Formation energy across a set of crystals of space group R3m that contain carbon

This section looks for a formation energy of 1.2624 eV/atom, to within 0.0400 eV/atom, among 10 crystals of space group R3m that contain carbon. The formation energy of each candidate is computed separately with r2SCAN+rVV10 in the unnamed plane-wave code.

The volume per atom of each candidate, known from earlier calculations, is listed below.

| candidate | volume per atom (Å³) |
|---|---|
| NbSi6C7 | 10.85 |
| Si4GeC3 | 13.34 |
| TaSbC2 | 18.75 |
| Zr3Si4Ge4C3 | 17.06 |
| VSbC2 | 16.71 |
| SnGeSiC | 17.40 |
| Nb4CrCN4 | 10.48 |
| SiSnPbC | 19.71 |
| GePb5C4 | 20.74 |
| GeSn4C3 | 18.60 |

For crystals of space group R3m that contain carbon, earlier results indicate that the formation energy is mostly higher where the volume per atom is larger. The choice of candidates follows this.

Starting with TaSbC2, the result is 0.5070 eV/atom. The value is too low, so we turn to GePb5C4, whose volume per atom is larger at 20.74 Å³. Its result is 1.2428 eV/atom. The search ends with GePb5C4, whose value of 1.2428 eV/atom meets the target after two runs.